Finding the biaxial strain in the (001) plane that gives ScNbGa2Sb2 (Amm2) a chosen density

At which biaxial strain in the (001) plane does the density of ScNbGa2Sb2 (Amm2) equal 7.115 g/cm³, within 0.010 g/cm³? Calculations with PET-MAD-S 1.6 in UPET settle it. Only 0, +0.8, +1.6 and +2.4 % can be used. Other settings are not available for runs.

The search starts at 0 %. The result is 7.245 g/cm³.

The value so far is too high. It is known that stretching a crystal usually lowers its density. The next setting is therefore +1.6 %. It gives 7.117 g/cm³.

The target is met. The search ends here, after two runs.